The search looks among 16 crystals of space group P3m1 that contain sulfur for one with a formation energy of -0.85 eV/atom, within 0.03 eV/atom. Each candidate is calculated in turn with r2SCAN+rVV10 in the unnamed code. The table below gives the known mean atomic mass of every candidate.

| candidate | mean atomic mass (u) |
|---|---|
| Al8Te2Se3S3 | 50.26 |
| Ti2TeSe2S | 68.89 |
| AlAgS2 | 49.74 |
| HgGeS | 101.76 |
| Zr4Te3Se3S2 | 87.39 |
| MoSeS | 68.99 |
| Mg2ZnCd3Se5S | 73.18 |
| Pb3TeSeS | 143.37 |
| Ga3InSe3S | 74.12 |
| Ga8Te2Se3S3 | 71.63 |
| Ti2MnSe2S4 | 48.54 |
| Mg2Zn3CdSe5S | 65.34 |
| Sn2PbSe2S | 105.77 |
| WMoSe2S2 | 83.64 |
| Mg2Zn2Cd2Se5S | 69.26 |
| In8Te2Se3S3 | 94.18 |

Earlier results for crystals of space group P3m1 that contain sulfur show that those with a higher mean atomic mass mostly have a higher formation energy. This trend guided the choice of candidates.

1. The first calculation, for HgGeS, gives -0.15 eV/atom.
2. This exceeds the target. Ti2MnSe2S4 is chosen next, since its mean atomic mass of 48.54 u is lower. The result is -1.27 eV/atom.
3. A linear estimate from the last two results gives a mean atomic mass of about 68.50 u. The closest remaining crystal is Ti2TeSe2S, at 68.89 u. Its result is -1.26 eV/atom.
4. The result is below the target. So the next candidate has a higher mean atomic mass: In8Te2Se3S3, at 94.18 u. It gives -0.61 eV/atom.
5. The last two results define a straight line. It reaches the target near a mean atomic mass of 84.84 u. WMoSe2S2, with 83.64 u, is closest. It yields -0.85 eV/atom.

This crystal is therefore the one sought.